For VHI (P6_3/mmc), what pressure gives a lattice parameter c of 7.1484 Å within 0.0100 Å? Calculations with PBE, done in VASP, will tell us. Runs were not possible at arbitrary settings. We could use 0, 2, 4 and 6 GPa and no others.

At 2 GPa, the starting point, the calculation yields 7.0296 Å. The result so far is too low. Since pressure usually shortens the lattice parameters, the next setting should lie on the side that corrects this, so we ran 0 GPa, which gave 7.1455 Å. This result meets the target within the tolerance, so we stopped the search at this point.